**Reaching a target transverse strain in DyAs (rock salt) by adjusting the strain along [001] under uniaxial stress**

The question here is at which strain along [001] under uniaxial stress the transverse strain of DyAs (rock salt) reaches 0.135 %, within 0.010 %. We answer it with PBEsol calculations in VASP 6.6.1. The available settings are limited to -2.4, -1.2, +1.2 and +2.4 %.

Our first try is at +1.2 %, which gives -0.065 %.

Our current value is too low, and a crystal that is stretched in one direction usually shrinks across it. The search therefore moves to -1.2 %, which gives 0.064 %.

A linear estimate from the last two runs points to about -2.5 %. The nearest setting we can use is -2.4 %, and it gives 0.128 %.

That is within the tolerance, so the search ends here.

For reference, here are all of these runs again, in the order they were carried out.

| strain (%) | transverse strain (%) |
|---|---|
| 1.2 | -0.065 |
| -1.2 | 0.064 |
| -2.4 | 0.128 |